Here the question was which of 8 crystals of space group R3 reaches a minimum direct gap of 0.56 eV, to within 0.08 eV. The candidates were done one after another with r2SCAN+rVV10 in the unnamed code. Previous calculations provide the volume per atom of all candidates, as follows:

```
candidate  volume per atom (Å³)
GaAsP2Te6                  30.3
AlGa5N6                    11.1
AlGa5As6                   22.5
Li2BiPO6                   10.0
PbSb2O6                    14.4
AlIn3O6                    11.4
Li2BiAsO6                  10.7
PtIClO8                    14.3
```

Earlier results for crystals of space group R3 show that those with a larger volume per atom mostly have a smaller minimum direct gap. That gives a sensible way to choose which candidate to try.

Starting with PbSb2O6, the calculated minimum direct gap is 2.10 eV.

The value is too high. Going to a larger volume per atom leads to GaAsP2Te6 at 30.3 Å³, which gives 0.52 eV.

This is close enough to the target of 0.56 eV, so the search ends here, after two runs.